At which biaxial strain in the (001) plane does the density of Al2GaAs3 (I-4m2) reach 4.085 g/cm³, within 0.006 g/cm³? Calculations with MACE-MPA-0 in MACE are used to find out. Runs can be done only at -2, -1, 0, +1 and +2 %, and at no other settings.

The search opens with a run at -1 %. The result is 4.136 g/cm³. The value so far is too high. Since stretching a crystal usually lowers its density, the next run uses 0 %, which gives 4.104 g/cm³. A linear estimate from the last two runs points to about +0.6 %. The closest setting we can use is +1 %, and it gives 4.072 g/cm³. No setting hits the target. 0 % and +1 % are neighbouring settings whose results bracket 4.085 g/cm³, but neither is within tolerance. The closer one is +1 %, at 4.072 g/cm³, and a straight line between the two results crosses 4.085 g/cm³ at about +0.6 %.

The table that follows gathers the runs described above, listed in the order they were made.

<table>
<tr><th>strain (%)</th><th>density (g/cm³)</th></tr>
<tr><td>-1</td><td>4.136</td></tr>
<tr><td>0</td><td>4.104</td></tr>
<tr><td>1</td><td>4.072</td></tr>
</table>